Sc2Te2Se (P-6m2): search over biaxial strain in the (0001) plane for a target volume per atom

I want to find the biaxial strain in the (0001) plane at which the volume per atom of Sc2Te2Se (P-6m2) reaches 30.33 Å³, within 0.10 Å³, using PBE calculations in VASP 6.6.1. The settings open to me are -2, -1, 0, +1 and +2 %, and nothing else.

First setting tried: 0 %. Result: 30.88 Å³. So far the result is too high. I know that stretching a crystal usually gives it more volume, so the next setting to try was −2 %. It gave 29.77 Å³. Drawing a straight line through the last two points puts the target near −1.0 %. At −1 %, the nearest available, the result is 30.32 Å³. This is within tolerance, so the search ends after three runs.